The goal is to find the biaxial strain in the (0001) plane that gives AlPO4 (P3_121) a density of 2.37 g/cm³, within 0.01 g/cm³. Calculations with PBE in GPAW are used for this. Runs are possible only at the following settings: -2, -1, 0, +1 and +2 %.

At −2 %, the first run gives 2.54 g/cm³. So far the result is too high. Since stretching a crystal usually lowers its density, the next setting should be −1 %. The run with −1 % gives 2.50 g/cm³. I drew a straight line through the last two results. It meets the target at about +2.2 %. The nearest setting is +2 %, which gives 2.37 g/cm³. The target of 2.37 g/cm³ is met within the tolerance. The search took three runs.